The question was which biaxial strain in the (11-20) plane brings the density of BaMoS3 (P6_3/mmc) to 5.085 g/cm³, give or take 0.010 g/cm³. I answered it with PBEsol runs in GPAW 26.7.0. The calculations can only be done at -1.6, -0.8, 0, +0.8 and +1.6 %, so those are the values to pick from.

I started at 0 %. That gave 4.979 g/cm³. We are too low at this point. It is known that stretching a crystal usually lowers its density. That points to -0.8 %, which gives 5.029 g/cm³.

A straight line through the last two runs reaches the target at about -1.70 %. The nearest available setting is -1.6 %. It gave 5.078 g/cm³. This lies within the tolerance of the target. The search took three runs.